### Matching a wanted volume per atom within crystals of space group P4/mmm that contain oxygen

Among 14 crystals of space group P4/mmm that contain oxygen, we seek one whose volume per atom equals 10.0 Å³ within 0.1 Å³, evaluating the candidates one after another with r2SCAN in VASP. The mean atomic mass is already known for every candidate and is listed in the table below.

```
candidate,mean atomic mass (u)
KLaNb2O6,46.0
Ba2TaAlO6,57.9
InPbO2,88.5
NaLaTi2O6,35.4
Ca2ZrRuO6,36.8
Ba3HfNb2O9,61.4
K2HfMoO6,44.9
Ba2SrHf3O9,69.4
Ba2NbRuO6,56.5
KLaRu2O6,47.6
KLaZr2O6,45.6
KScHf2O6,53.7
SrZrAl2O6,32.9
W2MoO9,50.6
```

For crystals of space group P4/mmm that contain oxygen, earlier results indicate that the volume per atom is mostly larger where the mean atomic mass is higher, and the search made use of this. Starting with KLaNb2O6, the calculated volume per atom is 13.1 Å³. To bring the result down, we choose a crystal with a lower mean atomic mass, SrZrAl2O6 at 32.9 u, which gives 10.0 Å³. This crystal therefore meets the target of 10.0 Å³, which completes the search after two runs.